# Dependence of the mean nearest-neighbour distance of KIn2SbC (P4mm) on biaxial strain in the (001) plane, with a search for a set value

For KIn2SbC (P4mm), the biaxial strain in the (001) plane is sought at which the mean nearest-neighbour distance comes to 2.6153 Å, with a tolerance of 0.0020 Å. Each run uses MACE-MPA-0 as implemented in MACE. The available runs are restricted to the settings -1.5, 0, +1.5 and +3 %.

A first calculation at +3 % gives 2.6325 Å. It is known that stretching a crystal usually moves its atoms apart. With the present value too high, the appropriate next setting is +1.5 %, and it gives 2.6166 Å. The result agrees with the target of 2.6153 Å within the tolerance, so no further run is needed.